Target: volume per atom of TaNbN2 (P3m1) equal to 12.657 Å³ (tolerance 0.050 Å³). Varied: pressure. Method: r2SCAN, VASP. The permitted settings are 0, 5, 10 and 20 GPa. No other values can be requested.

Run 1: 20 GPa, result 12.147 Å³.

10 GPa is chosen next. The value so far is too low, and pressure lowers the volume per atom. The run with 10 GPa gives 12.565 Å³.

Continuing in the same direction, the run at 5 GPa gives 12.801 Å³.

The search ends without a match. The target 12.657 Å³ lies between the results for the adjacent settings 5 GPa and 10 GPa, and both are outside the tolerance. 10 GPa comes closest (12.565 Å³). A straight line between the two results gives about 8.1 GPa.